Here is how I looked for the strain along [001] under uniaxial stress that brings the uniaxial stress of GdCo2Si2 (I4/mmm) to -2.0 GPa, within 0.4 GPa. All runs used PBE in VASP 6.6.1. The setup allows runs at -2.4, -1.2, +1.2 and +2.4 %, but not at any other setting.

The run at +2.4 % came first, with 3.7 GPa. With the current value too high, and given that more stretching needs more tensile stress, the sensible next step was -1.2 %. It produced -2.0 GPa. Since that falls inside the tolerance, no further runs were needed. In total it took two runs.